Using GLLB-SC in GPAW 26.7.0, I searched for the thickness of a film with (110) faces at which the calculated minimum direct gap of MgSiN2 (I-42d) equals 5.65 eV to within 0.03 eV. I took the crystal structures from earlier relaxations performed with PBEsol. Calculations can be carried out only at the following settings: 4.9, 8.1, 11.4 and 14.7 Å.

The initial calculation at 14.7 Å resulted in 5.72 eV. Starting from an extreme setting gave a value that was too high. With every remaining setting on one side, 8.1 Å was tried next, and the result was 5.40 eV. Since the results at 8.1 Å and 14.7 Å bracket the target, I chose 11.4 Å, which lies between them. It gave 5.64 eV. This is close enough to 5.65 eV to fall within the tolerance, so no further runs were needed.